### Finding a crystal with a given minimum direct gap among crystals that contain oxygen

Among 12 crystals that contain oxygen, we looked for a crystal whose minimum direct gap came to 4.334 eV, to within 0.100 eV, running r2SCAN in VASP for one candidate at a time. We already had the mean atomic mass for each candidate, as the table below shows.

| candidate | structure | mean atomic mass (u) |
|---|---|---|
| TiSiO4 | P6_3mc | 23.3 |
| ZrSi3O8 | P3 | 25.3 |
| Ca2MgO3 | P-3m1 | 25.4 |
| MgHfO3 | P4mm | 50.2 |
| ZrTiSnPbO6 | Imm2 | 56.1 |
| Mg4HfSnO8 | P2/m | 37.3 |
| NaTaO3 | Pnma | 50.4 |
| RbHf2GaO6 | P4/mmm | 60.8 |
| Zr2N2O | Cc | 45.3 |
| Si3SnO8 | C2/m | 27.6 |
| KBe2BBr2O3 | R32 | 30.6 |
| Na2Sn2O3 | R-3m | 47.3 |

We relied on a trend from earlier results for crystals that contain oxygen: a higher mean atomic mass mostly came with a smaller minimum direct gap.

We started with Na2Sn2O3, which gave 1.702 eV. The value was too low. Next came TiSiO4, a crystal with a lower mean atomic mass (23.3 u), and it gave 4.559 eV. A straight line through the last two results put the target at a mean atomic mass of about 25.2 u. Of the crystals left, ZrSi3O8 came nearest, with 25.3 u, and it gave 5.680 eV. The result for ZrSi3O8 moved away from the target, against the rule of thumb, so mean atomic mass was not all that mattered. We went on with the search. Since the result was above the target, we moved to a higher mean atomic mass and took Mg4HfSnO8 (37.3 u), which gave 4.342 eV. That matched 4.334 eV, which made this the crystal we had been after.